For Sb2S3 (single layer), I searched for the biaxial strain in its plane that gives a maximum zone-centre phonon frequency without LO shift of 292.3 cm⁻¹ within 0.7 cm⁻¹, using calculations with PBEsol+D3 in SIESTA. The settings available to me were -1, -0.5, 0, +0.5 and +1 %, and no others.

The first calculation was at 0 %, and the result was 295.7 cm⁻¹. Since the result was too high and a single run did not show the direction, I ran a second calculation at +0.5 %, which gave 292.2 cm⁻¹. The result is within the tolerance, which ended the search after two runs. If I interpolate between the runs, exactly 292.3 cm⁻¹ would be reached at about +0.486 %.